**Target mean nearest-neighbour distance for WS2 (P6_3/mmc): search over shear strain between [11-20] and [1-100]**

Using VASP with HSE06+D3, we vary the shear strain between [11-20] and [1-100] for WS2 (P6_3/mmc) until its mean nearest-neighbour distance comes to 2.377 Å, within 0.001 Å. We can run the calculation at 0, +1.2, +2.4 and +3.6 %, but not at any other setting.

A first run at 0 % yields 2.391 Å. Run one was made at the edge of the available settings. Its value was too high, which leaves settings on one side only. Setting +2.4 % comes next and gives 2.382 Å.

The straight line through the last two results meets the target at roughly +3.7 %. Running at the nearest setting, +3.6 %, gives 2.377 Å. This is within the tolerance, so the search stops here.

The runs from this report are summarised below in the order they were made.

| strain (%) | mean nearest-neighbour distance (Å) |
|---|---|
| 0 | 2.391 |
| 2.4 | 2.382 |
| 3.6 | 2.377 |